Setting the static permittivity of ZnCd2C3N6 (C2/m) by biaxial strain in the (010) plane

Using the unnamed code at the r2SCAN level, we searched for the biaxial strain in the (010) plane giving ZnCd2C3N6 (C2/m) a static permittivity of 14.5, within 0.3. Calculations can only be run at the following settings: -1, 0, +1 and +2 %.

A first calculation at +2 % yields 17.5.
Starting from an extreme setting gave a value above the target. That leaves only the settings on one side, and +1 % comes next, at 14.6.
Close enough to 14.5, so the search is complete.